Task: find the biaxial strain in its plane at which the maximum zone-centre phonon frequency without LO shift of B2SbN (single layer) reaches 1098.8 cm⁻¹, within 2.0 cm⁻¹. Calculations with r2SCAN in VASP 6.6.1 answer this. Calculations can be set up at 0, +0.75, +1.5 and +2.25 % and at no other settings.

Starting at 0 % gives 1128.9 cm⁻¹.

The first run already used a setting at the end of the range, and its value came out too high. That leaves only the settings on one side of it, so the next run uses +1.5 %. It gives 1100.1 cm⁻¹. That meets the target within the tolerance. The search stops here after two runs.